Sought: the pressure that gives Na6CS (Pmmm) a lattice parameter c of 8.0470 Å ± 0.0200 Å. Method: PBEsol. Program: GPAW. Calculations are available only at 0, 1.5, 3 and 4.5 GPa.

At 0 GPa, the calculation yields 8.3467 Å. The result is too high. The next setting, 1.5 GPa, was taken on the side indicated by the fact that pressure usually shortens the lattice parameters. It gave 8.1753 Å. By a linear estimate from the two latest runs, the target lies at about 2.6 GPa. The run is made at 3 GPa, the nearest possible setting, and gives 8.0396 Å. This satisfies the tolerance for the target value 8.0470 Å, and the search ends after three runs.